# Search for a target minimum direct gap among crystals that contain selenium

Among 12 crystals that contain selenium, I want the one whose minimum direct gap comes to 2.54 eV within 0.08 eV. The minimum direct gap is calculated with r2SCAN in the unnamed code, candidate by candidate. From earlier calculations I already have the mean nearest-neighbour distance of each candidate:

| candidate | mean nearest-neighbour distance (Å) |
|---|---|
| Ag3PSe4 (Pmn2_1) | 2.375 |
| Cd3Se2S (C2/m) | 2.733 |
| Be4CdSe2S3 (R3m) | 2.164 |
| RbSeCF3 (P2_1/c) | 1.726 |
| SrCuSeF (P4/nmm) | 2.494 |
| InCd2AgSe4 (I-42m) | 2.624 |
| ZnSe (P6_3mc) | 2.453 |
| LaNbSe4 (I4_1/a) | 2.529 |
| MgZn4SeS4 (R3m) | 2.355 |
| ZnCd3Se4 (P-43m) | 2.541 |
| Cd4Te3Se (P-4m2) | 2.778 |
| Ga2AgAsSe2 (I-4m2) | 2.478 |

Earlier results for crystals that contain selenium show that those with a larger mean nearest-neighbour distance mostly have a smaller minimum direct gap. I use this to choose the next candidate. The first crystal I calculate is Ag3PSe4, with a minimum direct gap of 0.98 eV. Too low, so next a crystal with a smaller mean nearest-neighbour distance: Be4CdSe2S3, at 2.164 Å. It gives 2.58 eV. That is the one. I stop here.